The aim was to find the pressure at which the band gap of GaCuSe2 (I-42d) reached 1.18 eV within 0.02 eV. This was determined from GLLB-SC calculations in GPAW 26.7.0. All crystal structures had been relaxed with PBEsol before these calculations. The grid of settings comprised 0, 2, 4 and 6 GPa only.

A first calculation was made at 6 GPa and gave 1.45 eV.
The starting run was made at the end of the available range, and its value was too high. Only settings on one side were left, and 2 GPa was tried next. It gave 1.18 eV.
This was within the tolerance, and the search ended.